Among 8 crystals of space group P6_3/mmc, we look for a minimum direct gap of 1.8 eV within 0.1 eV. Candidates are run one after another with TPSS in VASP. From earlier calculations, the mean nearest-neighbour distance of every candidate is already known:

```json
[
  {"candidate": "ScN", "mean nearest-neighbour distance (Å)": 2.154},
  {"candidate": "ScTlS2", "mean nearest-neighbour distance (Å)": 2.750},
  {"candidate": "C", "mean nearest-neighbour distance (Å)": 1.543},
  {"candidate": "SrO", "mean nearest-neighbour distance (Å)": 2.477},
  {"candidate": "BaO", "mean nearest-neighbour distance (Å)": 2.624},
  {"candidate": "Si", "mean nearest-neighbour distance (Å)": 2.357},
  {"candidate": "YAlO3", "mean nearest-neighbour distance (Å)": 1.938},
  {"candidate": "MgO", "mean nearest-neighbour distance (Å)": 2.024}
]
```

Earlier results for crystals of space group P6_3/mmc show that those with a larger mean nearest-neighbour distance mostly have a smaller minimum direct gap. This guides the choice of candidates.

1. First up is BaO: 2.7 eV.
2. With the result too high, we turn to ScTlS2, which has a larger mean nearest-neighbour distance (2.750 Å). Result: 1.8 eV.

The search is therefore over: this crystal meets 1.8 eV.